# Searching among crystals of space group P3m1 that contain iodine for a chosen density

Among 8 crystals of space group P3m1 that contain iodine, a crystal with a density of 3.319 g/cm³ is sought, with a tolerance of 0.070 g/cm³. Each candidate is calculated in turn, using PBEsol in the unnamed code.

The following table lists the mean atomic mass, which is known for every candidate.

```
candidate	mean atomic mass (u)
LiCuIBr	69
Cu2IBr	83
Cr5P4I4	69
CuAgI2	106
Mg2AsI	63
Cu2ICl	72
AgAuI2	140
Cu2IF	68
```

For crystals of space group P3m1 that contain iodine, earlier results link mean atomic mass and density. Those with a higher mean atomic mass mostly have a higher density. This relation guides the choice.

The first candidate is Cu2IBr. Its density comes out as 5.764 g/cm³. Since the result is too high, Mg2AsI is chosen next for its lower mean atomic mass of 63 u. It yields 3.328 g/cm³. This value is within the tolerance. The search thus ends after two runs with this crystal.